At which biaxial strain in the (001) plane does the strain normal to the plane of Al4Te3Se3 (P2/m) reach -1.62 %, within 0.20 %? Calculations with PBE+D3(BJ) in VASP answer this. Keep in mind that the crystal can be computed at -1.5, -0.75, +0.75 and +1.5 % only.

At -0.75 %, the first calculation gives 1.04 %. The value so far is too high. Since a crystal that is stretched in a plane usually gets thinner across it, the next setting to try is +1.5 %, which gives -1.69 %. This is within the tolerance of the target, so the search ends here.